Candidates are calculated one after another until one has an effective electron mass of 0.436 mₑ, within 0.050 mₑ. The pool holds 8 single layers. The method is LDA in GPAW. Relaxation of the structures was done separately, with r2SCAN+D3(BJ). The minimum direct gap of every candidate is known from earlier calculations. It is listed below.

| candidate | minimum direct gap (eV) |
|---|---|
| GaInS2 | 1.908 |
| Cd3Br4Cl2 | 3.472 |
| YCl3 | 4.750 |
| SbI3 | 2.305 |
| PtO2 | 2.082 |
| MoS2 | 1.703 |
| GaSe | 2.011 |
| Sb6Te4Se4S | 0.972 |

Earlier results for single layers show a trend. Those with a larger minimum direct gap mostly have a larger effective electron mass. This guides the choice of candidate. For GaInS2, the first candidate, the effective electron mass is 0.206 mₑ. A result that is too low calls for a larger minimum direct gap. The candidate SbI3 has 2.305 eV. It yields 0.412 mₑ. This crystal is the one that was looked for.